Finding the share of O replaced by S at which AlWO4 (Cmmm) reaches a given lattice parameter c

At which share of O replaced by S does the lattice parameter c of AlWO4 (Cmmm) come to 3.404 Å, within 0.030 Å? This is found out here by a series of calculations with HSE06, carried out in the unnamed code. The choice of settings is limited, since a run can be set up only at 0, 62.5, 87.5 and 100 %.

The first run is made at 62.5 %, and a value of 3.117 Å is obtained. The result is too low, but with only one run it is not known which way the setting should be changed. A second run is therefore made at 87.5 %, and 3.259 Å is obtained.

The last step went in the right direction but not far enough. The next run is therefore made further on, at 100 %, and gives 3.409 Å. This is within the tolerance, so the search is complete. For exactly 3.404 Å, a setting of about 99.6 % would be needed, if the runs are interpolated.